**The formation energy across crystals that contain hafnium and the search for a target value**

Among 9 crystals that contain hafnium, which one reaches a formation energy of -2.3994 eV/atom, within 0.0600 eV/atom? We calculate the formation energy with PBEsol in VASP 6.6.1, candidate by candidate.

Earlier calculations give the volume per atom of each candidate. The table lists these values.

```
candidate,structure,volume per atom (Å³)
Hf2TaNbN4,P3m1,10.9
Zr2HfVS8,C222,21.4
Hf3Fe6Sn2C,P-3m1,13.3
Hf2TaVSi4,Pmmm,15.5
Hf4Ti3N7,C2/m,10.6
Hf3Si3N8,C2,11.5
HfSiGe2O8,C2/m,9.7
Hf2CN,Imma,11.8
SrHf2PbS6,Amm2,22.9
```

Earlier results for crystals that contain hafnium show a trend. Those with a larger volume per atom mostly have a higher formation energy. We use this to guide the choice.

We calculate Hf2CN first. Its formation energy is -1.5677 eV/atom. The last result is too high. So the next candidate has a smaller volume per atom: HfSiGe2O8, at 9.7 Å³. It gives -2.4366 eV/atom. This crystal is the one sought. The search took two runs.